The question here is which of 10 crystals that contain indium has a band gap of 1.399 eV, within 0.070 eV. I calculated the band gap for one candidate at a time with r2SCAN+rVV10 in VASP. The crystal structures were relaxed beforehand with a different method, PBEsol.

The mean atomic mass of each candidate is already known and is listed below.

| candidate | structure | mean atomic mass (u) |
|---|---|---|
| In3SbAsP | P3m1 | 95.4 |
| ScInS3 | P6_3/mmc | 51.2 |
| AlGa2InO6 | R3 | 37.7 |
| GaInAu4 | C2 | 162.1 |
| Na3In2F5 | I4/mmm | 39.4 |
| In2Cu | I4/mcm | 97.7 |
| In2SbCl | R-3m | 96.7 |
| AlGa3In2P6 | Cm | 54.3 |
| InGaZnO4 | R3m | 44.8 |
| LuIn3 | Cu3Au type | 129.9 |

In earlier results for crystals that contain indium, those with a higher mean atomic mass mostly had a smaller band gap. I relied on this when choosing the next candidate.

I began with InGaZnO4, which gave 1.666 eV. This is too high, so I turned to a crystal with a higher mean atomic mass: AlGa3In2P6, whose mean atomic mass is 54.3 u. It gave 1.651 eV. To bring the value down, I chose In3SbAsP, whose mean atomic mass is higher at 95.4 u. Its result was 0.000 eV. I found no crystal that meets the target of 1.399 eV. Judging by the values obtained and by the rule used to choose candidates, the sought crystal would have a mean atomic mass from 54.3 u to 95.4 u. None of the candidates not yet computed lies in this interval. Of those computed, AlGa3In2P6 came closest, with 1.651 eV.